We search 15 crystals that contain gallium for a band gap of 0.351 eV, within 0.050 eV. Each candidate is calculated in turn with rev-vdW-DF2 in VASP 6.6.1. Before these calculations, the structures were relaxed with a different method, r2SCAN.

Each candidate is listed below with its known mean atomic mass.

| candidate | structure | mean atomic mass (u) |
|---|---|---|
| Ga3AlAs4 | P3m1 | 67 |
| AlGa3InSb5 | R3m | 96 |
| Cs2AlGaS4 | C2 | 61 |
| GaAs | wurtzite | 72 |
| AlGa3InP5 | R3m | 51 |
| GaCuHg2Se3S | Cc | 100 |
| AlGa3InAs5 | R3m | 73 |
| Ga2BP3 | Cmc2_1 | 41 |
| GaInCu2Te4 | I-4 | 103 |
| Ga4Sb3As | Cm | 90 |
| GaSnTe2 | P4/mmm | 111 |
| ScGa3C3 | P6_3/mmc | 41 |
| Ga2InBN4 | P3m1 | 40 |
| Ga3BSb3N | Cm | 75 |
| Ga3BAs3N | Cm | 57 |

Earlier work on crystals that contain gallium shows a trend. A higher mean atomic mass mostly comes with a smaller band gap. The next candidate is chosen with this in mind. GaInCu2Te4 is calculated first. It gives 0.156 eV. Too low. The next candidate should have a lower mean atomic mass. AlGa3InSb5, at 96 u, gives 0.000 eV. AlGa3InSb5 does not follow the rule of thumb. Its result is further from the target. Other factors besides the mean atomic mass must matter. We go on. Since the result is too low, Ga3BSb3N comes next. Its mean atomic mass of 75 u is lower. The calculation gives 0.000 eV. The result is too low. We turn to a lower mean atomic mass and choose Ga3AlAs4 (67 u). It yields 0.546 eV. A straight line through the last two results puts the target at a mean atomic mass of about 70 u. Of the crystals left, GaAs comes nearest, with 72 u. It gives 0.345 eV. The crystal matches the target within the tolerance. The search ends.